**Matching a target energy above the bulk within a set of sheets that contain zirconium**

The question here is which of 15 sheets that contain zirconium has an energy above the bulk of 0.32 J/m² to within 0.01 J/m². We calculate the energy above the bulk candidate by candidate with PET-OMat-S+D3(BJ), using UPET.

For reference, the table below lists the mean nearest-neighbour distance of each candidate, taken from earlier calculations.

| candidate | form | mean nearest-neighbour distance (Å) |
|---|---|---|
| ZrHfS4 | 3 layers | 2.54 |
| Zr2BrN2Cl | single layer | 2.36 |
| ZrGeTe4 | single layer | 2.75 |
| ZrS2 | single layer | 2.58 |
| ZrSeS | 4 layers | 2.60 |
| Zr3TiSe8 | 2 layers | 2.56 |
| ZrBrN | 3 layers | 2.39 |
| ZrSn2S6 | 2 layers | 2.57 |
| Zr2Se3S3 | 2 layers | 2.42 |
| ZrHfTeO3 | 2 layers | 2.17 |
| ZrHfSe2S2 | 2 layers | 2.59 |
| ZrCl2 | 5 layers | 2.60 |
| ZrHf3Se8 | 2 layers | 2.67 |
| ZrSe2 | 4 layers | 2.69 |
| ZrSnN2Cl2 | 2 layers | 2.31 |

Earlier results for sheets that contain zirconium show that those with a larger mean nearest-neighbour distance mostly have a higher energy above the bulk, and we use this to guide the choice among them.

1. For ZrSeS, the first candidate, we obtain 0.44 J/m².
2. This is too high, so we turn to a crystal with a smaller mean nearest-neighbour distance: ZrBrN, whose mean nearest-neighbour distance is 2.39 Å. It gives 0.32 J/m².

That result lies within the tolerance, which makes this crystal the one sought. The search took two runs in total.